Screening crystals of space group Ama2 that contain sulfur by formation energy

The task: among 13 crystals of space group Ama2 that contain sulfur, find one with a formation energy of −0.635 eV/atom, within 0.020 eV/atom. Each candidate is calculated in turn with PBEsol in VASP 6.6.1. The table lists the known mean atomic mass of each candidate:

| candidate | mean atomic mass (u) |
|---|---|
| ZnAg2SnS4 | 66.01 |
| Cu2HgGeS4 | 66.07 |
| CdAg2SnSe2S2 | 83.62 |
| Ag2HgSnS4 | 82.91 |
| GaCuHg2S4 | 82.84 |
| CuInS2 | 60.62 |
| MgAg2GeS4 | 55.11 |
| Mg2AlAgS4 | 38.96 |
| Cu2ZnSnS4 | 54.93 |
| Ga2HgS4 | 66.90 |
| Zn2GaAgS4 | 54.57 |
| InAgS2 | 71.70 |
| MgAg2SnS4 | 60.87 |

We can use a trend here. Earlier results for crystals of space group Ama2 that contain sulfur show that the formation energy is mostly higher where the mean atomic mass is higher. This points to the next candidate.

First up: Mg2AlAgS4, with a formation energy of −1.065 eV/atom.

Below target, so the search turns to a higher mean atomic mass. ZnAg2SnS4 has 66.01 u and gives −0.370 eV/atom.

A straight line through the last two results puts the target at a mean atomic mass of about 55.70 u. Of those left, MgAg2GeS4 comes nearest, at 55.11 u. It gives −0.533 eV/atom.

The value is above the target. Next is Zn2GaAgS4, with a lower mean atomic mass of 54.57 u. It gives −0.624 eV/atom.

The result matches −0.635 eV/atom within the tolerance. The search among the crystals stops here.